The band gap of SiO2 (C2/c) should come to 6.54 eV, within 0.01 eV. I searched for the strain along [001] under uniaxial stress that does this, using r2SCAN in VASP 6.6.1. We can only run it at -1, 0, +1 and +2 %.

I started at 0 %. That gave 6.58 eV. That is too high. One run doesn't tell which way to go, so I ran a second one at -1 %. It gave 6.62 eV.

A straight line through the two latest results hits the target near +1.0 %. The nearest setting is +1 %, and there the result was 6.54 eV. This lies within the tolerance of the target. The search took three runs.